Screening of crystals of space group Pm that contain lead for a specified mean nearest-neighbour distance

Among 14 crystals of space group Pm that contain lead, a crystal with a mean nearest-neighbour distance of 2.44 Å, within 0.05 Å, was sought by calculating the mean nearest-neighbour distance of one candidate after another with r2SCAN in the unnamed code.

For all candidates, the mean atomic mass is known beforehand, as shown below.

| candidate | mean atomic mass (u) |
|---|---|
| Si2Ge4SnPb | 84 |
| ZrTi2Pb3O9 | 64 |
| MnPb3Te2Se2 | 136 |
| Ge2SnPb | 118 |
| Si7PbC8 | 31 |
| BaCa7Pb16 | 156 |
| Si3SnPbC3 | 56 |
| Si4GePbN8 | 36 |
| PtPb3Te2Se2 | 154 |
| Si4Ge3Sn2Pb2C5 | 65 |
| SiGe4Sn2Pb | 95 |
| Ba7CaPb16 | 180 |
| Si4Ge3Sn3PbC5 | 60 |
| Si7Pb | 50 |

For crystals of space group Pm that contain lead, earlier calculations indicate that the mean nearest-neighbour distance is mostly larger where the mean atomic mass is higher. The search made use of this.

A calculation for MnPb3Te2Se2, the first candidate, yields 2.86 Å. This is too high, so a crystal with a lower mean atomic mass is taken next: SiGe4Sn2Pb, with a mean atomic mass of 95 u. It gives 2.55 Å. A linear estimate from the two latest results places the target near a mean atomic mass of 80 u. The nearest remaining crystal is Si2Ge4SnPb (84 u), which yields 2.47 Å. Its result meets the target of 2.44 Å within the tolerance, which identifies it as the crystal sought.